Screening crystals of space group Cm for a target density

The search covers 13 crystals of space group Cm. The target is a density of 3.866 g/cm³ with a tolerance of 0.200 g/cm³, and each candidate is calculated singly with PBE+D3(BJ) in VASP 6.6.1.

For each candidate the mean atomic mass is known in advance, as listed below.

| candidate | mean atomic mass (u) |
|---|---|
| NbWMo2S8 | 60 |
| TaWSe4 | 113 |
| Ta2PdSe2S4 | 84 |
| TaMoSe4 | 99 |
| Sb4TeSe3S2 | 92 |
| ZrHf2Se2S4 | 82 |
| InB3P2N2 | 30 |
| TaWTe4 | 146 |
| Mo4SeS7 | 57 |
| GaIn3Te4 | 116 |
| GeSnBi4Se8 | 119 |
| HgPBr | 104 |
| AlGa4InSe3S3 | 63 |

The choice among candidates rests on a trend seen earlier for crystals of space group Cm. There, a higher density mostly accompanies a higher mean atomic mass. Mo4SeS7 is calculated first. The result is 5.410 g/cm³. Since the result is too high, a candidate with a lower mean atomic mass is chosen. InB3P2N2 has a mean atomic mass of 30 u and gives 3.810 g/cm³. This crystal meets the target of 3.866 g/cm³ within the tolerance. Two runs were needed in total.